Search among 8 crystals that contain cobalt for a Debye temperature of 328.01 K, within 6.00 K. Each Debye temperature is calculated separately, with SevenNet-l3i5 in SevenNet 0.13.0.

The table lists the mean nearest-neighbour distance of each candidate. The values come from earlier calculations.

| candidate | mean nearest-neighbour distance (Å) |
|---|---|
| CoNiO3 (R3c) | 1.923 |
| CrFeCoMo3B4 (Pm) | 2.082 |
| FeCoSn2 (P2_1) | 2.638 |
| FeCoSi4 (R-3m) | 2.315 |
| Ti5In2CoN2 (I4/mmm) | 2.226 |
| Co2CuPt (P2/m) | 2.563 |
| Co2NiPt (P4/mmm) | 2.531 |
| CoRu2Sn (Heusler) | 2.671 |

Earlier data on crystals that contain cobalt help here. Those with a larger mean nearest-neighbour distance tend to have a lower Debye temperature. So the mean nearest-neighbour distance points to the next candidate.

1. Start with CrFeCoMo3B4. Result: 570.92 K.
2. Since the result is too high, the next candidate has a larger mean nearest-neighbour distance. This is CoRu2Sn, with 2.671 Å. Its result: 254.34 K.
3. Draw a straight line through the last two results. The target falls at a mean nearest-neighbour distance of roughly 2.534 Å. Next: Co2NiPt, with 2.531 Å. It gives 398.49 K.
4. By a linear estimate the target lies at a mean nearest-neighbour distance near 2.599 Å. Among those left, Co2CuPt is closest (2.563 Å). Its result: 329.17 K.

That is close enough to 328.01 K. This crystal is the answer.